## Defect formation energy across oxygen vacancies: locating a match

Which of 12 oxygen vacancies has a defect formation energy of 7.252 eV, within 0.100 eV? Candidates are calculated one by one with r2SCAN in VASP.

Earlier calculations give the maximum shift of a host atom of each candidate:

| candidate | crystal structure | defect | max. shift of a host atom (Å) |
|---|---|---|---|
| MgO | wurtzite | O vacancy, cell of 35 atoms | 0.040 |
| Mg4ZnCdO6 | P2/m | O vacancy (site 3 of 4), cell of 23 atoms | 0.030 |
| Mg4ZnO5 | C2/m | O vacancy (next to 4 Mg and 2 Zn), cell of 29 atoms | 0.328 |
| CaCO3 | R-3c | O vacancy, cell of 29 atoms | 0.356 |
| MgZn5O6 | R3 | O vacancy (site 3 of 4), cell of 23 atoms | 0.198 |
| Al2GaInO6 | Cm | O vacancy (next to 2 Ga and 1 In), cell of 29 atoms | 0.533 |
| Si3SnO8 | Cmmm | O vacancy (next to 2 Si and 1 Sn), cell of 23 atoms | 0.504 |
| Ba2ZnWO6 | Fm-3m | O vacancy, cell of 39 atoms | 0.736 |
| AlGaIn2O6 | Cm | O vacancy (next to 2 Al and 1 In), cell of 29 atoms | 0.534 |
| TaNbV2O8 | Cmm2 | O vacancy (site 1 of 4), cell of 23 atoms | 0.224 |
| Ba3MgNb2O9 | P-3m1 | O vacancy (next to 1 Mg and 1 Nb), cell of 29 atoms | 0.160 |
| ZrTiPb2O6 | P4mm | O vacancy (next to 2 Ti), cell of 29 atoms | 0.274 |

The choice rests on earlier results for oxygen vacancies. There, the defect formation energy is mostly lower where the maximum shift of a host atom is larger.

Starting with the O vacancy in ZrTiPb2O6 gives 5.054 eV. Too low. A crystal with a smaller maximum shift of a host atom comes next: the O vacancy in MgO, at 0.040 Å. It gives 6.842 eV. The last result is below the target, so the search moves to a smaller maximum shift of a host atom. The O vacancy in Mg4ZnCdO6, with 0.030 Å, gives 7.320 eV. This is the crystal that was looked for.